### Finding the biaxial strain in the (010) plane that gives MnZnTe2 (Cm) a target band gap

The target is a band gap of 0.991 eV for MnZnTe2 (Cm), within 0.005 eV. We calculate with PBE in VASP 6.6.1 to locate the biaxial strain in the (010) plane that gives it. Runs are available at -0.75, 0, +0.75 and +1.5 % and at no other setting.

We start at 0 % and obtain 0.959 eV. This is too low, and one run does not show which way to go, so we try −0.75 % next. It gives 0.993 eV. That meets the target of 0.991 eV within the tolerance, and the search stops after two runs. Interpolating between the runs, we expect exactly 0.991 eV at about −0.706 %.